We look for the crystal among 9 films that contain carbon whose electron affinity is 1.8 eV, within 0.1 eV, and calculate the electron affinity of one candidate at a time with PBEsol in GPAW. Previous calculations fix the band gap of every candidate. The table below gathers these results.

| candidate | crystal structure | film | band gap (eV) |
|---|---|---|---|
| TiSiC2(11-20) | R3m | 7.9 Å | 0.674 |
| Si2GeC(100) | Pmn2_1 | 6.6 Å | 0.515 |
| CdCN2(110) | I-42d | 6.9 Å | 2.521 |
| Cs2PtC2(11-20) | P-3m1 | 8.4 Å | 0.742 |
| Al2TeC(11-20) | R3m | 7.3 Å | 0.781 |
| RbC2N3(100) | – | 9 Å, N at the surface | 4.512 |
| BaCSNCl(010) | P2_1/m | 6.9 Å | 3.779 |
| Al2CO(11-20) | P-6m2 | 5.2 Å | 1.776 |
| CsCSN(100) | Pnma | 11.9 Å | 4.261 |

For films that contain carbon, earlier results link a larger band gap to a smaller electron affinity in most cases, and the search relies on this link.

First in line is TiSiC2(11-20), with a calculated electron affinity of 3.6 eV. To bring the result down, the next candidate is CdCN2(110), whose band gap of 2.521 eV is larger. It gives 3.5 eV. Too high, so we pick a crystal with a larger band gap. The choice is RbC2N3(100), at 4.512 eV, which gives 1.7 eV. This meets the target of 1.8 eV, so this crystal is the one sought.